At which biaxial strain in the (0001) plane does the band gap of BN (wurtzite) reach 5.40 eV, within 0.01 eV? We answer this with calculations using LDA in GPAW 26.7.0. Before these calculations, the crystal structures had been relaxed with a different method, PBE. Runs are available at -0.75, 0, +0.75 and +1.5 % and at no other settings.

Starting at 0 %, the calculation returns 5.29 eV.

The value is below the target, but a single run does not show the direction. A second run at +1.5 % gives 5.40 eV.

This is within the tolerance of the target, so the search ends here after two runs.